## Locating a crystal with a given entropy at 298 K among crystals of space group P4mm

Which of 10 crystals of space group P4mm has an entropy at 298 K of 27.25 J/(K·mol of atoms), to within 0.20 J/(K·mol of atoms)? The entropy at 298 K is calculated for one candidate at a time, with PBEsol in VASP 6.6.1.

The following table gives the mean nearest-neighbour distance for each candidate, as found in earlier calculations.

```json
[
  {"candidate": "Sr2H2BrCl", "mean nearest-neighbour distance (Å)": 2.68},
  {"candidate": "Y2ScInN4", "mean nearest-neighbour distance (Å)": 2.28},
  {"candidate": "TiAlNiRu", "mean nearest-neighbour distance (Å)": 2.55},
  {"candidate": "Al3CoNiRu", "mean nearest-neighbour distance (Å)": 2.49},
  {"candidate": "Al3NiPtRh", "mean nearest-neighbour distance (Å)": 2.54},
  {"candidate": "Al3NiRhRu", "mean nearest-neighbour distance (Å)": 2.53},
  {"candidate": "PbTiO3", "mean nearest-neighbour distance (Å)": 2.00},
  {"candidate": "Al3PtRhIr", "mean nearest-neighbour distance (Å)": 2.60},
  {"candidate": "Al3NiIrRu", "mean nearest-neighbour distance (Å)": 2.53},
  {"candidate": "TiAlRhRu", "mean nearest-neighbour distance (Å)": 2.59}
]
```

Earlier results for crystals of space group P4mm show that those with a larger mean nearest-neighbour distance mostly have a higher entropy at 298 K, and we use this to guide the choice. We start with Al3PtRhIr. Its entropy at 298 K is calculated to be 30.25 J/(K·mol of atoms). To bring the value down, we pick a crystal with a smaller mean nearest-neighbour distance: Y2ScInN4, at 2.28 Å. This gives 21.48 J/(K·mol of atoms). A straight line through the last two results puts the target at a mean nearest-neighbour distance of about 2.49 Å. Of the remaining candidates, Al3CoNiRu comes nearest (2.49 Å), and it gives 23.68 J/(K·mol of atoms). The value lies below the target, and the next choice is therefore TiAlRhRu, with a larger mean nearest-neighbour distance of 2.59 Å. Its result is 25.55 J/(K·mol of atoms). Over four runs, no crystal matched. Taking the results and the search rule together, the mean nearest-neighbour distance of the crystal sought ought to lie between 2.59 Å and 2.60 Å. No candidate left untried has a value in that range, so the search ends here. The best result was 25.55 J/(K·mol of atoms), for TiAlRhRu.